Objective: the strain along [11-20] under uniaxial stress at which GaS (P6_3/mmc) has a volume per atom of 22.27 Å³, to within 0.02 Å³. Method: rVV10 as implemented in the unnamed code. Calculations are available only at the following settings: 0, +1, +2 and +3 %.

An initial run at +3 % gives 22.57 Å³. It is known that stretching a crystal usually gives it more volume. As the value so far is too high, the search moves to +2 %, which gives 22.49 Å³. Taking the last two results as linear gives about −0.7 % for the target. The nearest available setting is 0 %, with 22.27 Å³. This meets the target of 22.27 Å³ within tolerance, and the search stops.